# Finding the biaxial strain in the (100) plane at which TiSi2GeO8 (Immm) reaches a chosen strain normal to the plane

The task is to find the biaxial strain in the (100) plane at which TiSi2GeO8 (Immm) has a strain normal to the plane of -1.38 %, to within 0.10 %, using calculations with rigid-ion Morse in LAMMPS 22 Jul 2025. Keep in mind that runs are available only at -2, -1, +1 and +2 %, so the answer has to be one of these values.

As a starting point we take -1 %, and the result is 0.78 %. Our current result is too high, and we know that a crystal that is stretched in a plane usually gets thinner across it. This tells us which side of the range to search, and the next run, with +1 %, gives -0.71 %. A straight line through the last two runs reaches the target at about +1.9 %. The nearest available setting is +2 %, and it gives -1.37 %. The result is within the accepted tolerance, so we can stop.

The following table gathers the runs just described, keeping the order in which they were done.

```
strain (%)  normal strain (%)
-1                       0.78
1                       -0.71
2                       -1.37
```